# Searching crystals of space group Immm for a given formation energy

We seek, among 10 crystals of space group Immm, one with a formation energy of −2.13 eV/atom (tolerance 0.10 eV/atom). Candidates are calculated one by one with r2SCAN+D3(BJ) in the unnamed code.

The candidates and their volumes per atom, as found in earlier calculations, are given in the table.

| candidate | volume per atom (Å³) |
|---|---|
| Li9Bi2Sb | 17.6 |
| TiSn3O8 | 11.6 |
| Si3SnO8 | 8.8 |
| Ti3SnO8 | 10.8 |
| Hf3SnO8 | 12.4 |
| KNa2Cl3 | 24.5 |
| Hf3TiO8 | 11.9 |
| Zr3SnO8 | 12.6 |
| V3GeS8 | 18.2 |
| Ba3SrO8 | 15.8 |

Among crystals of space group Immm, a larger volume per atom has mostly gone with a higher formation energy in earlier results, and we use this to choose.

First, TiSn3O8: −2.25 eV/atom. Too low, so Hf3SnO8 is tried next, with its larger volume per atom of 12.4 Å³. Result: −3.31 eV/atom. Against expectation, Hf3SnO8 moved away from the target. The volume per atom is therefore not decisive on its own. The search continues. Since the value falls short of the target, we choose a larger volume per atom: Li9Bi2Sb (17.6 Å³), which gives −0.69 eV/atom. The linear estimate for the volume per atom is about 14.7 Å³. The nearest candidate left is Ba3SrO8 (15.8 Å³), giving −2.13 eV/atom. This is the crystal we were looking for, so the search ends here.